Among 13 zinc vacancies, we look for one with a defect formation energy of 4.83 eV, within 0.20 eV. The defect formation energy is calculated with PBEsol using the unnamed code, for one candidate after another. Earlier calculations already give the outward shift of the neighbours of each candidate, as listed in the table below.

\begin{tabular}{lrrr}
\hline
candidate & crystal structure & defect & mean outward shift of neighbours (Å) \\
\hline
TiZnO3 & R-3 & Zn vacancy, cell of 39 atoms & 0.12 \\
Zn3Ga2Se6 & R3 & Zn vacancy, cell of 43 atoms & -0.41 \\
ZnAgPt2 & Pmmm & Zn vacancy, +1\% biaxial strain in the (100) plane, cell of 31 atoms & -0.03 \\
Zn2Hg3Te4Se & R3m & Zn vacancy (next to 3 Se and 1 Te), cell of 29 atoms & 0.08 \\
Zn2NiCu & Pmmm & Zn vacancy, cell of 31 atoms & -0.04 \\
ZnSe & R3m & Zn vacancy (site 2 of 4), cell of 31 atoms & -0.12 \\
Mg2Zn3CdO6 & R3 & Zn vacancy, cell of 23 atoms & 0.47 \\
Sr3Zn4Sb4 & Immm & Zn vacancy, cell of 32 atoms & 0.02 \\
Zn2Cd3TeS4 & I-4m2 & Zn vacancy, cell of 29 atoms & 0.03 \\
ZnHg3Se2S2 & Pmm2 & Zn vacancy, cell of 31 atoms & -0.09 \\
Mg5ZnO6 & Amm2 & Zn vacancy, cell of 47 atoms & 0.17 \\
TiZnTe4 & P2/m & Zn vacancy, cell of 23 atoms & -0.09 \\
Mg2Zn5O7 & R3m & Zn vacancy (site 3 of 5), cell of 41 atoms & 0.22 \\
\hline
\end{tabular}

For zinc vacancies, a larger outward shift of the neighbours has mostly gone together with a higher defect formation energy in earlier results. We use this to decide which candidate to try. For the first candidate, the Zn vacancy in Sr3Zn4Sb4, the defect formation energy is -0.53 eV. As the value falls short of the target, a crystal with a larger outward shift of the neighbours is chosen next. This is the Zn vacancy in Mg2Zn3CdO6, at 0.47 Å, and the result is 5.63 eV. This is too high, so a crystal with a smaller outward shift of the neighbours comes next: the Zn vacancy in Mg2Zn5O7, with 0.22 Å. It gives 5.53 eV. Too high. The Zn vacancy in Mg5ZnO6, with a smaller outward shift of the neighbours of 0.17 Å, comes next. It yields 4.86 eV. With this result the search ends: this crystal is the one that was looked for.